Searching crystals of space group P3m1 for a chosen minimum optical phonon frequency

Candidate by candidate, GFN1-xTB calculations in tblite 0.8.0 test 12 crystals of space group P3m1 for a minimum optical phonon frequency within 3.0 cm⁻¹ of 48.9 cm⁻¹. Earlier calculations already give the bulk modulus of each candidate, listed below.

```
candidate   bulk modulus (GPa)
Si4Ge3Sn5                60.94
Si3Ge3Sn2                65.56
TiSi3C4                 188.73
AlB5As2P4               128.21
Al3Ga3SbP5               69.48
B3P2N                   214.10
Si5Ge2SnC4              125.94
Ge11Pb                   64.21
In4AsP3                  63.70
Ge4PbC3                 101.63
Al6SbP5                  70.61
Si6GePb                  64.68
```

For crystals of space group P3m1, earlier results link the two properties: where the bulk modulus is higher, the minimum optical phonon frequency is mostly higher too. That pattern steers the search.

Ge11Pb goes first, with a minimum optical phonon frequency of 23.9 cm⁻¹. That is too low, so we pick a crystal with a higher bulk modulus: Ge4PbC3, with 101.63 GPa. It gives 46.9 cm⁻¹. With that, the search finds its crystal and ends.